We search for the biaxial strain in the (10-10) plane that sets the density of HfTiC (R3m) to 8.986 g/cm³ within 0.010 g/cm³. Each run uses PBEsol in VASP 6.6.1. Calculations are available only at 0, +0.5, +1 and +1.5 %.

We start at 0 %. This gives 9.187 g/cm³. The result to date is too high. The next step follows from the fact that stretching a crystal usually lowers its density. Setting +0.5 % gives 9.119 g/cm³.

Fitting a straight line to the last two points gives roughly +1.48 %. The nearest setting we can use is +1.5 %. It returns 8.984 g/cm³. The target, 8.986 g/cm³, is thus met within the tolerance. In total the search took three runs.